Using ABINIT with G0W0@PBE, 11 crystals of two elements are screened one at a time for a minimum direct gap of 5.5 eV, within 0.1 eV. Prior to the calculations, each structure was relaxed with rev-vdW-DF2. The mean atomic mass of every candidate is already known and is listed below.

| candidate | structure | mean atomic mass (u) |
|---|---|---|
| BN | NiAs type | 12 |
| SiC | zinc blende | 20 |
| HfSe2 | CdI2 type | 112 |
| ZrS2 | CdI2 type | 52 |
| BN | wurtzite | 12 |
| SnSe2 | CdI2 type | 92 |
| HgCl2 | P4_2/nmc | 90 |
| PbI2 | CdI2 type | 154 |
| BN | P-6m2 | 12 |
| AlN | P6_3/mmc | 20 |
| PbCl2 | CdI2 type | 93 |

For crystals of two elements, earlier results link a higher mean atomic mass to a smaller minimum direct gap in most cases. The choice of candidates follows that trend. The first candidate is BN (wurtzite), and its minimum direct gap comes out as 10.1 eV. That is too high, so a crystal with a higher mean atomic mass is next: HfSe2, with a mean atomic mass of 112 u. It gives 2.3 eV. Too low. Moving to a lower mean atomic mass, the next candidate is ZrS2 (52 u), which gives 2.5 eV. The value is below target. A lower mean atomic mass should help, so SiC (mean atomic mass 20 u) was run next and gives 5.6 eV. The crystal meets the requirement, so no further candidates are checked. Total: four runs.